**Finding the thickness of a film with (100) faces that gives SnO2 (rutile) a chosen band gap**

Using PBE in GPAW, we look for the thickness of a film with (100) faces that brings the band gap of SnO2 (rutile) to 1.381 eV, within 0.020 eV. We treat the settings as a discrete list: 4.8, 7.2, 9.6 and 12 Å. A run at any value outside this list is not possible.

At 9.6 Å, our first run yields 1.509 eV. The result is above the target. To find the direction, we run at 12 Å as well, and obtain 1.377 eV. This is within the tolerance, so the search stops here.